The aim is the biaxial strain in the (0001) plane at which the density of InN (wurtzite) comes to 6.974 g/cm³, within 0.010 g/cm³. The runs use PBEsol in GPAW 26.7.0. Only the settings -0.75, 0, +0.75 and +1.5 % can be computed.

At 0 %, the first run yields 6.940 g/cm³.

So far the result is too low. Because stretching a crystal usually lowers its density, the search moves to -0.75 %. The result there is 7.004 g/cm³.

No setting meets the tolerance. The results for -0.75 % and 0 % bracket the target of 6.974 g/cm³, but neither lies within tolerance. The closest is -0.75 %, at 7.004 g/cm³. A straight line between the two results reaches 6.974 g/cm³ at about -0.40 %.